## Searching crystals that contain tantalum for a given transverse speed of sound

This section looks for one among 13 crystals that contain tantalum with a transverse speed of sound of 3.18 km/s, within 0.09 km/s. Candidates are calculated one at a time with r2SCAN in the unnamed code.

The table below lists the volume per atom of each candidate. These values come from earlier calculations.

```
candidate   structure  volume per atom (Å³)
Ta4NbP5         P-6m2                15.837
Ti3Ta3Al2         R32                16.942
TaAl10W          P312                15.500
TaNbMo2       Heusler                16.654
TaAlPt2        P4/mmm                15.220
TaAs2          I4/mmm                16.629
TiTaSi2          R-3m                16.633
TaVB4            Pmma                 8.508
Ta5Nb3N8         Amm2                10.619
ZrTa             Cmmm                20.081
HfTa3Al2C2       P3m1                14.738
Ta2VN3          P-62m                10.802
TaSi2          P6_222                14.406
```

Earlier work on crystals that contain tantalum gives a rule. A larger volume per atom mostly means a lower transverse speed of sound. The search follows this rule.

The search begins with TaSi2, which gives 4.15 km/s. This lies above the target. A crystal with a larger volume per atom is tried next: TaNbMo2, at 16.654 Å³. The result is 2.61 km/s. By a linear estimate, the target needs a volume per atom of about 15.822 Å³. Among the remaining crystals, Ta4NbP5 is closest (15.837 Å³). It gives 3.54 km/s. On a straight line through the last two points, the target lies at a volume per atom of about 16.153 Å³. TaAs2, with 16.629 Å³, is nearest among those left. Its result is 2.81 km/s. The search ended without a match. From the results so far and the search rule, the wanted crystal should have a volume per atom between 15.837 Å³ and 16.629 Å³. None of the untried candidates lies in that range. The closest result was that of Ta4NbP5, with 3.54 km/s.